Question: which of 10 crystals of two elements has a minimum direct gap of 6.08 eV, within 0.20 eV? The minimum direct gap is calculated for one candidate at a time, with HSE06 in the unnamed plane-wave code. Before these calculations, all structures had been relaxed using r2SCAN.

For each candidate the table gives the mean atomic mass, which is known beforehand.

| candidate | structure | mean atomic mass (u) |
|---|---|---|
| TiO2 | Pbcn | 26.6 |
| ZnSb | Pbca | 93.6 |
| WO3 | P6/mmm | 58.0 |
| Si7Sn | R3m | 39.4 |
| Sc2O3 | Pna2_1 | 27.6 |
| Si7Ge | Amm2 | 33.7 |
| TeO2 | P2_12_12_1 | 53.2 |
| MgF2 | fluorite | 20.8 |
| RhP2 | P2_1/c | 55.0 |
| Ag2S3 | Fdd2 | 62.4 |

Choice of candidate uses a trend from earlier results: among crystals of two elements, those with a higher mean atomic mass mostly have a smaller minimum direct gap.

Beginning with Ag2S3 gives 1.99 eV. The result lies below the target. The next candidate therefore has a lower mean atomic mass: Sc2O3, at 27.6 u, which gives 6.04 eV. This crystal fits the target, and the search ends after two runs.